This entry records a search for the biaxial strain in the (0001) plane at which ZrSiC2 (P6_3mc) has a volume per atom of 13.68 Å³, to within 0.03 Å³. All runs use PBEsol in VASP 6.6.1. The accessible settings are limited to 0, +1, +2 and +3 %, and the answer is therefore confined to these values.

The initial run at +1 % returned 13.32 Å³. It is known that stretching a crystal usually gives it more volume. As the present value is too low, the search moved to +2 %, which gave 13.51 Å³. According to a linear estimate based on the last two runs, the target lies at about +2.9 %. The nearest possible setting is +3 %, and it gave 13.70 Å³. This result falls within the accepted tolerance around the target of 13.68 Å³. No further setting was tested.